At which pressure does the c-axis lattice thermal conductivity at 300 K of MgCO3 (R-3c) reach 17.4 W/(m K), within 0.5 W/(m K)? Calculations with PET-MAD-S 1.6 in UPET answer this. Only the settings 0, 3, 6 and 9 GPa are available for calculation.

Starting at 9 GPa, we get 26.4 W/(m K).

The search starts at an extreme setting, and the value there is too high. That leaves only one direction to go. Setting 3 GPa comes next and yields 20.8 W/(m K).

Drawing a straight line through the two latest points puts the target near -0.6 GPa. At 0 GPa, the nearest setting we can use, the value is 17.2 W/(m K).

This result lies close enough to the target of 17.4 W/(m K), and the search ends after three runs.